## Matching a target volume per atom within crystals that contain selenium

The question is which of 15 crystals that contain selenium reaches a volume per atom of 20.270 Å³, within 0.400 Å³. Each candidate is calculated in turn, with r2SCAN in the unnamed code. For every candidate, the mean atomic mass is known in advance. It is listed below.

| candidate | structure | mean atomic mass (u) |
|---|---|---|
| CaSe | rock salt | 59.52 |
| RuSe | zinc blende | 90.02 |
| MgSe | zinc blende | 51.64 |
| Bi2Se3 | R-3m | 130.97 |
| SnSe | P6/mmm | 98.84 |
| InSe2 | P4/nmm | 90.92 |
| BeCu2GeSe4 | I-4 | 65.58 |
| SnSe2 | P4_2/mnm | 92.22 |
| SnSe | rock salt | 98.84 |
| HgSe | zinc blende | 139.78 |
| MoSe2 | R3m | 84.63 |
| MoSe | zinc blende | 87.46 |
| Cd2TeSe | P-4m2 | 107.85 |
| Li2Se | antifluorite | 30.95 |
| Cd2SeO | P-4m2 | 79.95 |

Earlier results for crystals that contain selenium show a trend. Those with a higher mean atomic mass mostly have a larger volume per atom. This guides the choice of candidates.

Cd2SeO is calculated first. The volume per atom is 21.626 Å³.

This is too high. The next choice is BeCu2GeSe4, whose mean atomic mass is lower, at 65.58 u. It gives 20.254 Å³.

This is the crystal we were looking for. No further candidate is needed.